### Determination of the biaxial strain in the (100) plane required for a target volume per atom in Ti2NiWSi4 (Pm)

The volume per atom of Ti2NiWSi4 (Pm) was calculated with VASP at the PBEsol level for several values of the biaxial strain in the (100) plane, until a value of 13.40 Å³ was reached within 0.01 Å³. Only the settings -3, -2, -1 and 0 % could be sampled in the calculations.

A value of 13.68 Å³ resulted from the initial run at 0 %. The value obtained so far was too high. Since stretching a crystal usually gives it more volume, the search moved to -1 %, which gave 13.59 Å³. From a straight line through the two most recent points, the target is expected at about -3.1 %. The run at -3 %, the nearest available setting, yielded 13.40 Å³. The target of 13.40 Å³ is thus met within the tolerance, and the search was concluded after three runs.